**Al2NiCu (P2/m): strain normal to the plane controlled by biaxial strain in the (001) plane**

The target is a strain normal to the plane of 0.3 % for Al2NiCu (P2/m), to within 0.1 %. The setting varied is biaxial strain in the (001) plane, and each run uses PBEsol in VASP. Runs exist for -1, -0.5, +0.5 and +1 % only.

Starting at +1 % yields −0.6 %. At this point the value is too low. From physics, a crystal that is stretched in a plane usually gets thinner across it, so −0.5 % comes next, with a result of 0.3 %. The search is complete after two runs, since the result lies within the tolerance.